**Search among helium interstitials by defect formation energy**

Which of 10 helium interstitials has a defect formation energy of 0.421 eV, within 0.100 eV, is determined by calculating the defect formation energy for one candidate at a time with PBEsol in the unnamed code. For each candidate, the maximum shift of a host atom has been obtained in earlier calculations. The values are as follows.

```
candidate  crystal structure                                                                     defect  max. shift of a host atom (Å)
GaAlSb2                 P3m1                                          He interstitial, cell of 37 atoms                           0.04
AgPd2Sn               P4/mmm                                          He interstitial, cell of 33 atoms                           0.23
Cd2SeS                 I-42d                                          He interstitial, cell of 41 atoms                           0.09
PaNa3F8               I4/mmm                                          He interstitial, cell of 25 atoms                           0.03
ThAu2                 P6/mmm                                          He interstitial, cell of 37 atoms                           0.34
Nb3S4                 P6_3/m                                          He interstitial, cell of 29 atoms                           0.00
Rh3Si2                 P-3m1  He interstitial, −1% biaxial strain in the (0001) plane, cell of 31 atoms                           0.04
Sc4Ir7Si6              Im-3m                                          He interstitial, cell of 35 atoms                           0.62
Na3InP2O8               C2/m                                          He interstitial, cell of 43 atoms                           0.11
MoN                   P6_3mc                                          He interstitial, cell of 33 atoms                           0.13
```

A trend is known from earlier results for helium interstitials: a larger maximum shift of a host atom mostly goes with a higher defect formation energy. It is applied here to guide the choice.

The defect formation energy of the He interstitial in Sc4Ir7Si6, taken first, comes out as 2.555 eV. A smaller maximum shift of a host atom is sought because the last value is too high. The candidate the He interstitial in ThAu2 (0.34 Å) is taken and gives 2.126 eV. As the last value lies above the target, the He interstitial in Na3InP2O8, with a smaller maximum shift of a host atom of 0.11 Å, follows. It yields 0.596 eV. The last two results, joined by a straight line, point to a maximum shift of a host atom of about 0.08 Å. The candidate the He interstitial in Cd2SeS, with 0.09 Å, lies closest and gives 0.484 eV. This result is close enough to 0.421 eV, and the crystal is taken as the one sought. In total, four runs were made.